I search for the pressure that gives CaF2 (fluorite) a band gap of 7.59 eV (tolerance 0.02 eV), calculating with PBEsol in the unnamed code. Runs are possible at -2, -1, 0, 0.3, 0.7, 1.5, 3, 5, 7, 7.5, 10, 15, 30, 50, 75 and 100 GPa only, so I have to work with those points.

Run 1, at 0 GPa, gives 7.25 eV. This falls short of the target. I do not yet know the direction, so the second run is at 7 GPa. Result: 7.66 eV.

A straight line through the last two runs reaches the target at about 5.80 GPa. The nearest available setting is 5 GPa, which gives 7.55 eV. Neither 5 GPa nor 7 GPa gets within the tolerance of the target, although 7.59 eV lies between their results and no setting lies between them. I record 5 GPa as closest, at 7.55 eV. By linear interpolation, 7.59 eV would be reached at about 5.73 GPa.